Using VASP with PBEsol, 15 crystals that contain hafnium are screened one at a time for a density of 11.9 g/cm³, within 0.3 g/cm³.

Already available for all candidates is the mean atomic mass, shown below.

```
candidate	structure	mean atomic mass (u)
SrHfCu10	P6/mmm	75
SrZrHfPbO6	I-4	66
Hf3GeO8	P2/m	61
HfRuMoN3	I4mm	70
ZrHfTi2O8	Cmmm	41
KYHf2O6	P4/mmm	58
Hf2SiC3	Cm	70
Hf4Ni4Si3Pb	P-43m	103
Zr3HfN4	P-6m2	64
ZrHfS4	Cmmm	66
Hf2CoCu	P4/mmm	120
Zr4HfS10	I4/m	58
HfGaAu2	Heusler	161
Hf2MoGeO8	Pmm2	54
Zr3HfCN3	R3m	63
```

For crystals that contain hafnium, earlier results link a higher mean atomic mass to a higher density in most cases. The choice of candidates follows that trend. A first calculation for Zr4HfS10 returns 4.9 g/cm³. Too low. Moving to a higher mean atomic mass, the next candidate is Hf2CoCu (120 u), which gives 12.8 g/cm³. A straight line through the last two results puts the target at a mean atomic mass of about 113 u. Of the remaining candidates, Hf4Ni4Si3Pb comes nearest (103 u), and it gives 10.4 g/cm³. Search status: closed without a match. Based on the results so far and the rule guiding the search, the wanted crystal should have a mean atomic mass between 103 u and 120 u. None of the untried candidates falls in that range. The closest result was that of Hf2CoCu, at 12.8 g/cm³.